# Mg2Pb (antifluorite): adjusting pressure to reach a wanted volume per atom

To see at which pressure Mg2Pb (antifluorite) attains a volume per atom of 25.5 Å³, within 0.1 Å³, we run a sequence of calculations with r2SCAN+SOC in VASP 6.6.1. It is worth stating the constraint explicitly: the only settings available for runs are 0, 1.5, 3 and 4.5 GPa.

Starting at 0 GPa, we find 26.4 Å³.

The value so far is too high. Since pressure lowers the volume per atom, the next setting should lie on the side this indicates, and so we take 3 GPa, which gives 24.8 Å³.

A straight line through the last two runs reaches the target at about 1.7 GPa. The nearest available setting is 1.5 GPa, and it gives 25.5 Å³.

That lies within the tolerance of the target, so the search ends here.

In order of execution, the runs discussed so far are summarised below.

\begin{tabular}{lr}
\hline
pressure (GPa) & volume per atom (Å³) \\
\hline
0 & 26.4 \\
3 & 24.8 \\
1.5 & 25.5 \\
\hline
\end{tabular}